Finding the biaxial strain in the (0001) plane that gives ZrHf2TiSe8 (P-3m1) a chosen density

In this search, the setting that changes is the biaxial strain in the (0001) plane, and the goal is a density of 6.53 g/cm³ for ZrHf2TiSe8 (P-3m1), within 0.02 g/cm³. All runs use r2SCAN+D3(BJ) in VASP 6.6.1. It helps to keep in mind that the calculations cover just -2.4, -1.2, 0, +1.2 and +2.4 %, and nothing beyond these settings.

The first run, at 0 %, gives 6.39 g/cm³. With the current result too low, physics offers a clear hint: stretching a crystal usually lowers its density. Following that hint, the search moves to -1.2 %, which gives 6.52 g/cm³. The target of 6.53 g/cm³ has now been reached closely enough, and the search finishes after two runs.